We wish to determine the biaxial strain in the (0001) plane for which ScSbTe2Se (R3m) has a mean nearest-neighbour distance of 2.852 Å, allowing a tolerance of 0.001 Å. Each trial is a calculation with PBE+D3(BJ), carried out in VASP. The search is restricted to the settings at which runs can be performed, namely -3, -2, -1 and 0 %.

The calculation at 0 %, our starting point, gives 2.861 Å. Because stretching a crystal usually moves its atoms apart, a result that is too high tells us on which side of the current setting to look. The next run uses −2 % and yields 2.843 Å. A straight line through the last two runs reaches the target at about −1.0 %. The nearest available setting is −1 %, which gives 2.852 Å. This agrees with the target within the tolerance, and the search concludes.